### Biaxial strain in the (001) plane and the volume per atom of PbSe (rock salt)

We seek the biaxial strain in the (001) plane at which PbSe (rock salt) has a volume per atom of 29.49 Å³, within 0.06 Å³. The answer comes from PBEsol calculations in GPAW. The available settings are 0, +0.75, +1.5 and +2.25 %. No others can be used.

A first run at +0.75 % gives 28.68 Å³.

A value that is too low calls for a change of setting. Since stretching a crystal usually gives it more volume, the change went toward +1.5 %. This gave 29.07 Å³.

Drawing a straight line through the last two results gives about +2.31 %. The run at +2.25 %, the nearest setting, yields 29.47 Å³.

The value falls within the tolerance. The search took three runs in all.